The question here is at which biaxial strain in the (0001) plane the density of Si3Ge2C (P3m1) reaches 3.81 g/cm³, within 0.01 g/cm³. We answer it with calculations using PBEsol in GPAW 26.7.0. Calculations are available only at the following settings: 0, +0.75, +1.5 and +2.25 %.

We start at 0 %, which gives 3.83 g/cm³.
Given that the value is too high and that stretching a crystal usually lowers its density, the appropriate next setting is +0.75 %. It yields 3.78 g/cm³.
Neither 0 % nor +0.75 %, which are adjacent settings, gives a result within the tolerance, although 3.81 g/cm³ falls between their results. Of the two, 0 % is closer, with 3.83 g/cm³. A linear estimate places the crossing at about +0.30 %.